At which biaxial strain in its plane would the band gap of WMoS4 (single layer) come to 1.77 eV, within 0.03 eV? This was determined by HSE06 calculations in Quantum ESPRESSO. The crystal structures had been relaxed with PBE before these calculations. The set of settings at which runs could be made was restricted to -1, 0, +1 and +2 %.

The first run, at 0 %, gave 2.23 eV. The value was above the target. Since one run gave no direction, a second run followed at −1 %, giving 2.36 eV.

The last step had gone the wrong way, so the next run was made at +1 %, on the other side. It gave 2.01 eV. A linear estimate from the last two runs put the target at about +2.4 %, so the next run was made at the nearest available setting, +2 %. It gave 1.76 eV. This was within the tolerance of the target, and the search ended after four runs.